Finding the biaxial strain in the (001) plane that gives InCuSeS (I2_12_12_1) a desired mean nearest-neighbour distance

Using VASP with LDA, we looked for the biaxial strain in the (001) plane at which InCuSeS (I2_12_12_1) attains a mean nearest-neighbour distance of 2.320 Å, accepting results within 0.001 Å. Runs are available at -4.5, -3, -1.5 and 0 % and at no other settings.

Beginning at -3 %, we find 2.327 Å. The value so far is too high. Since stretching a crystal usually moves its atoms apart, the next run moved to -4.5 %, which gave 2.321 Å. This meets the target of 2.320 Å within the tolerance, which concludes the search.